At which pressure the band gap of SiGe5 (P3m1) reaches 0.312 eV, within 0.005 eV, is determined below by a series of PBE calculations in FLEUR. The crystal structures had been relaxed beforehand with PBEsol. The available runs are restricted to the settings 0, 0.5, 1 and 1.5 GPa.

The initial run is made at 1.5 GPa and gives 0.404 eV.
Because the initial run was made at the extreme setting and its value was too high, the search could continue in one direction only. At 1 GPa the value is 0.384 eV.
The last change went the right way but fell short, so the next run is made further on, at 0 GPa. It gives 0.313 eV.
This meets the target within the tolerance, and the search is concluded.